The task is to find which of 10 crystals of space group R3m has a formation energy of -0.35 eV/atom, within 0.05 eV/atom. The formation energy is calculated for one candidate at a time with r2SCAN+D3(BJ) in the unnamed code.

We already have the mean atomic mass for all candidates, as listed here.

| candidate | mean atomic mass (u) |
|---|---|
| HfTiC | 79.46 |
| Zn3AlInO6 | 39.45 |
| HfTiGe | 99.66 |
| GaBiTeSe2 | 112.85 |
| Lu4TeSeC2 | 116.31 |
| GaInCuO4 | 44.58 |
| BiSbTe2S | 123.60 |
| In2AsP | 83.88 |
| Cs4CdAsP | 107.14 |
| HfTiSi | 84.81 |

For crystals of space group R3m, earlier results suggest that the formation energy is mostly higher when the mean atomic mass is higher. The choice of candidates follows this trend.

We start with HfTiC, which gives -0.76 eV/atom. That is too low, so the next candidate has a higher mean atomic mass: HfTiGe, with 99.66 u. It gives -0.20 eV/atom. From a straight line through the last two points, the target should lie near a mean atomic mass of 94.25 u. Among the remaining candidates, HfTiSi (84.81 u) is closest, and it yields -0.23 eV/atom. Since the value is too high, we pick In2AsP, whose mean atomic mass is lower at 83.88 u. The calculation gives -0.36 eV/atom. Its result is within the tolerance, so the search stops here with this crystal as the answer.